# The formation energy across crystals of space group I-42m: finding a match to a target

The task is to find, among 12 crystals of space group I-42m, a crystal whose formation energy is −3.290 eV/atom to within 0.100 eV/atom. Candidates are computed one by one with SevenNet-0+D3(BJ) in SevenNet 0.13.0.

Earlier calculations give the following values of mean nearest-neighbour distance for the candidates.

\begin{tabular}{lr}
\hline
candidate & mean nearest-neighbour distance (Å) \\
\hline
ZnGa2SiAs4 & 2.41 \\
Mg2GaAgSe4 & 2.49 \\
Zr2HfTiS8 & 2.48 \\
ZrHf2SnO8 & 2.04 \\
Li3PSe4 & 2.33 \\
LaYAl2O6 & 2.00 \\
Zr3HfSe8 & 2.73 \\
YScAl2O6 & 1.95 \\
Zr2HfTiSe8 & 2.61 \\
Zr2HfTiO8 & 1.99 \\
LaLuAl2O6 & 1.99 \\
LaScAl2O6 & 1.98 \\
\hline
\end{tabular}

For crystals of space group I-42m, previous results suggest that the formation energy is mostly higher where the mean nearest-neighbour distance is larger. The choice is guided by this.

1. We start with Zr3HfSe8, whose formation energy comes out as −1.216 eV/atom.
2. The value exceeds the target, so we turn to a crystal with a smaller mean nearest-neighbour distance. For Li3PSe4, at 2.33 Å, the result is −0.764 eV/atom.
3. The result for Li3PSe4 runs against the guide and away from the target, which shows that the mean nearest-neighbour distance alone does not settle the matter. The search continues. To bring the value down, we pick YScAl2O6, whose mean nearest-neighbour distance of 1.95 Å is smaller. This yields −3.331 eV/atom.

This is the crystal we were looking for, and the search ends here.